Setting the shear strain between [110] and [001] to reach a chosen mean nearest-neighbour distance in Si (diamond)

This section looks at the mean nearest-neighbour distance of Si (diamond). We look for the shear strain between [110] and [001] where it equals 2.3536 Å, within 0.0009 Å. All runs use r2SCAN in GPAW. Only the following settings are possible for the runs: 0, +1.12, +2.25 and +3.38 %.

We start at +2.25 %. The result is 2.3474 Å. That is too low. To find out which way to go, we make a second run at 0 %. The result is 2.3596 Å. A straight line through the last two runs reaches the target at about +1.1 %. The nearest setting we can use is +1.12 %. It gives 2.3535 Å. This is within the tolerance of the target, so the search ends.